Dependence of the volume per atom of Ta3NbC4 (Cmmm) on the strain along [010] under uniaxial stress

A search was made for the strain along [010] under uniaxial stress at which the volume per atom of Ta3NbC4 (Cmmm) equals 11.045 Å³ to within 0.010 Å³, using rev-vdW-DF2 as implemented in CP2K 2026.2. Only the settings -3, -2, -1 and 0 % can be examined, as the runs are restricted to these values.

A first run at -1 % produces 10.968 Å³. It is known that stretching a crystal usually gives it more volume. As the result so far was too low, the search continued with 0 %, yielding 11.049 Å³. At 0 %, with 11.049 Å³, the target of 11.045 Å³ is met after two runs in total.